Search over thickness of a film with (010) faces for a target mean nearest-neighbour distance of Cu2PdPt (C2/m)

At which thickness of a film with (010) faces does the mean nearest-neighbour distance of Cu2PdPt (C2/m) come to 2.588 Å, within 0.001 Å? Runs with PBE in GPAW were made to find out. No runs were possible between or beyond the listed settings, which were 4.1, 5.5, 6.8 and 8.2 Å.

A first run at 8.2 Å gave 2.597 Å. With the first run already at the end of the available settings and its result too high, only one side was left to search. The run at 5.5 Å followed and gave 2.581 Å. Since the target fell between the runs at 5.5 Å and 8.2 Å, 6.8 Å was tried next and gave 2.588 Å. With this the target was reached within the tolerance. The search took three runs in total.